Take LaY3N4 (Cmmm). Which biaxial strain in the (001) plane gives it a strain normal to the plane of 1.55 %, to within 0.10 %? We'll find out by running PET-OMAD-S in UPET. Runs are possible at -2, -1, +1 and +2 %. That's the full list.

The first run is at +2 %, and it gives -1.07 %. So far the value is too low. We know that a crystal that is stretched in a plane usually gets thinner across it. So the next setting is -1 %. It gives 0.76 %.

Draw a straight line through the last two runs. It hits the target at about -2.3 %. The nearest setting we can use is -2 %. There we get 1.60 %. That is close enough to 1.55 %. The search is done after three runs.